Task: set the share of Co replaced by Cu so that the lattice parameter c of TaNbCo6 (P4/mmm) is 7.1609 Å, within 0.0100 Å. Method: PET-OMat-S. Program: UPET. Calculations can be done at 0, 4.17, 8.33 and 16.67 % and at no other setting.

Start at 0 %. The run gives 7.2811 Å. The first run used a setting at one end of the range. Its value was too high. Only settings on one side remain. The next run uses 4.17 %. It gives 7.2315 Å. From the last two runs, a straight line puts the target at about 10.1 %. At 8.33 %, the closest setting, the run gives 7.1667 Å. This is close enough. The search stops.